## Reaching a target volume per atom for HfTaNb2C4 (C2/m) by varying the biaxial strain in the (001) plane

This section asks which biaxial strain in the (001) plane gives HfTaNb2C4 (C2/m) a volume per atom of 10.923 Å³, within 0.020 Å³. Each run is a PBEsol calculation in GPAW. Runs can be carried out at -3, -2, -1 and 0 % but not in between or beyond these settings.

The search begins at 0 %, with a result of 11.258 Å³. It is well established that stretching a crystal usually gives it more volume. With the current value too high, the sensible next choice is -1 %, and it yields 11.092 Å³. A straight line through the last two runs reaches the target at about -2.0 %. The nearest available setting is -2 %, which gives 10.930 Å³. This is close enough to the target of 10.923 Å³, within the tolerance, and the search ends after three runs.

The runs discussed so far are gathered below, listed in the sequence in which they were done.

\begin{tabular}{lr}
\hline
strain (\%) & volume per atom (Å³) \\
\hline
0 & 11.258 \\
-1 & 11.092 \\
-2 & 10.930 \\
\hline
\end{tabular}